Searching crystals of three elements for one with the wanted effective electron mass

To find which of 12 crystals of three elements has an effective electron mass within 0.03 mₑ of 0.39 mₑ, I calculated the candidates in turn with LDA, using SIESTA 5.4.2. The structures themselves come from an earlier relaxation with PBEsol.

From earlier calculations, the minimum direct gap of each candidate is already known:

```
candidate,structure,minimum direct gap (eV)
GaIn3O6,R3,1.39
Al3Ga4P7,R3m,1.74
ZnPbSe2,P3m1,1.37
CaCO3,Pnma,3.98
LiGaS2,Pmn2_1,1.47
HfSnO3,P4mm,2.02
MgHgSe2,Pm,0.49
Si5CN8,I-4,2.47
Sc2InN3,P-3m1,2.03
ScAlN2,Pna2_1,2.50
In6WO12,R-3,2.15
Sc2GaN3,P-3m1,1.90
```

Among crystals of three elements, a larger minimum direct gap has mostly gone with a larger effective electron mass in earlier results. I let that steer which candidate to try. For ZnPbSe2, my first calculation, I got 0.35 mₑ. As the last result was too low, the search moved to a larger minimum direct gap and took LiGaS2 (1.47 eV), giving 0.28 mₑ. This didn't follow the rule: LiGaS2 took me further from the target. Evidently minimum direct gap doesn't decide everything, so I continued. As the last result was too low, the search moved to a larger minimum direct gap and took Al3Ga4P7 (1.74 eV), giving 0.37 mₑ. So this is the crystal I was looking for, and I stopped after three runs.